## Searching among crystals of space group R3m for a target minimum optical phonon frequency

Here the search runs over 14 crystals of space group R3m, seeking a minimum optical phonon frequency of 51.9 cm⁻¹ within 3.0 cm⁻¹. We compute one candidate at a time, with PET-MAD-S 1.6 in UPET.

We already have the mean nearest-neighbour distance for each candidate from previous calculations:

| candidate | mean nearest-neighbour distance (Å) |
|---|---|
| ZnHg4Se5 | 2.6086 |
| ZrHfN2 | 2.1166 |
| Cd5TeS4 | 2.5661 |
| Mg4HgTe5 | 2.8007 |
| MgSnAsP | 2.5516 |
| Mo4Ge3Sn | 2.5546 |
| Li2AlCuAs2 | 2.4637 |
| Si6GeSn3 | 2.4526 |
| BaAg4SbP | 2.8004 |
| Cd2SnPb2Te5 | 3.1259 |
| Al3Ga4As4P3 | 2.3994 |
| Si5GeC4 | 1.9340 |
| Si6SnC7 | 1.8969 |
| Al3Ga2As3N2 | 2.1526 |

The choice is guided by what earlier results show for crystals of space group R3m, namely that a larger mean nearest-neighbour distance mostly comes with a lower minimum optical phonon frequency.

Our first choice is ZrHfN2. Its minimum optical phonon frequency is 104.1 cm⁻¹. The value exceeds the target, so we turn to a crystal with a larger mean nearest-neighbour distance. For BaAg4SbP, at 2.8004 Å, the result is 16.3 cm⁻¹. A straight line through the last two results puts the target at a mean nearest-neighbour distance of about 2.5231 Å. Of the candidates left, MgSnAsP comes nearest (2.5516 Å), and it gives 51.1 cm⁻¹. This is the crystal we were looking for, and the search ends here.